The aim is to find the biaxial strain in the (001) plane that brings the in-plane stress of BAs (zinc blende) to 4.1 GPa, within 0.9 GPa. We answer this with PBE+D3(BJ) in CP2K. The available settings are limited to -3, -1.5, +1.5 and +3 %.

The first run, at +3 %, gives 8.2 GPa. So far the result is too high. From physics, more stretching needs more tensile stress. This points to -1.5 %, and the run gives -4.9 GPa. From a straight line through the two most recent runs, the target lies at roughly +1.6 %. At +1.5 %, the closest available setting, we find 4.4 GPa. This value is within the tolerance, which ends the search.